Finding the thickness of a film with (11-20) faces that gives Zn4TeS3 (P3m1) the wanted ionisation energy

For Zn4TeS3 (P3m1) we search for the thickness of a film with (11-20) faces that gives an ionisation energy of 5.743 eV within 0.030 eV. Each run is an r2SCAN calculation in VASP 6.6.1. The crystal structures were relaxed beforehand with PBEsol, not with the method used for these values. Calculations can be done at 3.9, 5.9, 7.8 and 9.8 Å, and at no other setting.

Our first setting is 5.9 Å. It gives 5.896 eV.

Too high, but one point says nothing about the direction. A second run at 7.8 Å gives 5.747 eV.

That is within the tolerance, so the search ends here.